The task is to bring the band gap of SiC (R3m) to 1.637 eV, within 0.010 eV, by changing the shear strain between [0001] and [1-100]. Each run is a PBE+D3(BJ) calculation in SIESTA. We did not relax the structures again. They had been relaxed with LDA before. We can only run the calculation at 0, +1.2, +2.4 and +3.6 %. No other settings are available.

The first setting is 0 %. It gives 1.713 eV. The first run already sat at an end of the range and came out too high. So the search can only move in one direction. We try +1.2 % next. It gives 1.631 eV. This is close enough to 1.637 eV. The search ends after two runs.